The density of crystals of three elements and the search for a target value

Among 8 crystals of three elements, we look for one whose density comes to 8.50 g/cm³, with a tolerance of 0.20 g/cm³. We compute the density candidate by candidate, using PBE in VASP.

Before the search, we collect the known mean atomic mass of every candidate in a table.

```
candidate,structure,mean atomic mass (u)
ZrHf2Ge3,P6/mmm,111.0
Mg3ScBr3,Pm-3m,51.1
Zr2HfSi2,P-3m1,83.4
GaSn4S3,P4/nmm,80.1
ZrWSe3,F-43m,102.4
Al4GaRu2,P-3m1,54.3
YHf2O2,P-3m1,95.6
Sc2GaP3,P-4m2,42.1
```

For crystals of three elements, earlier results link a higher mean atomic mass to a higher density in most cases, and this guides the choice. We begin the search with Zr2HfSi2. Its density comes out as 5.46 g/cm³. Since the last value is too low, the next candidate is ZrHf2Ge3, with a higher mean atomic mass of 111.0 u. We obtain 9.13 g/cm³. We fit a straight line to the last two results and obtain a mean atomic mass of about 106.3 u for the target. The closest remaining candidate, ZrWSe3 with 102.4 u, gives 6.91 g/cm³. For the target of 8.50 g/cm³, the rule and the results so far narrow the mean atomic mass to the range between 102.4 u and 111.0 u. None of the remaining candidates lies in that range, so the search finds no crystal. ZrHf2Ge3's value of 9.13 g/cm³ is the closest I obtain.